We search for the biaxial strain in the (001) plane that brings the density of Si8Ge7C (F-43m) to 3.816 g/cm³, allowing 0.007 g/cm³, using PBEsol in GPAW. We can run the calculation at -1, 0, +1 and +2 %, but not at any other setting.

At 0 %, the first result is 3.906 g/cm³. Setting +2 % is tried next and gives 3.820 g/cm³. The choice follows from the last result being too high, since stretching a crystal usually lowers its density. The result is close enough to 3.816 g/cm³, and no further runs are needed.